We searched 10 crystals that contain cobalt for one with a transverse speed of sound of 3.17 km/s, within 0.04 km/s, computing the transverse speed of sound of each candidate in turn with PET-OMat-S in UPET 0.3.1. From earlier calculations, the candidates have the following values of volume per atom.

```
candidate           volume per atom (Å³)
CoCuPt2 (P-6m2)                     13.8
CoPdPt (Imm2)                       14.1
HfCoNiSi2 (P4/nmm)                  13.5
Al6Co2Ni3Cu (Cm)                    12.1
Mg2Fe3Co3C2 (P4mm)                  10.9
CoMoGe (P-62m)                      13.5
Co7Cu (Cmm2)                        10.9
MnFe2Co5Pt2 (P4mm)                  12.3
Co2RhW (P4/mmm)                     12.6
Co2IrSi6 (Immm)                     13.8
```

Earlier results for crystals that contain cobalt show that those with a larger volume per atom mostly have a lower transverse speed of sound, which guides the choice among these candidates. The first candidate is Co2IrSi6, whose transverse speed of sound comes out as 2.92 km/s. Since the result is too low, we chose HfCoNiSi2, whose volume per atom is smaller at 13.5 Å³, and obtained 3.10 km/s. As this falls short of the target, we moved to Co2RhW, a crystal with a smaller volume per atom (12.6 Å³), which gives 3.19 km/s. The result falls within the tolerance, so this is the crystal the search was looking for.